In this exercise we ask at which thickness of a film with (001) faces the work function of CoPt (Pmma) reaches 5.367 eV, within 0.004 eV. We answer the question with PBEsol calculations in GPAW 26.7.0. For this task, the runs have been set up at 4.6, 9.1, 13.7 and 18.2 Å and at no other settings.

As a starting point we take 4.6 Å, and the result is 5.448 eV. Since the first run already sat at an end of the range and came out too high, the search can only move the other way. 13.7 Å gives 5.381 eV.

The result improved but did not reach the target, so we continue to 18.2 Å, where the calculation gives 5.366 eV. This meets the target of 5.367 eV within the tolerance, and the search is complete.

Here are all the runs from this section, listed in the order they were carried out.

\begin{tabular}{lr}
\hline
thickness (Å) & work function (eV) \\
\hline
4.6 & 5.448 \\
13.7 & 5.381 \\
18.2 & 5.366 \\
\hline
\end{tabular}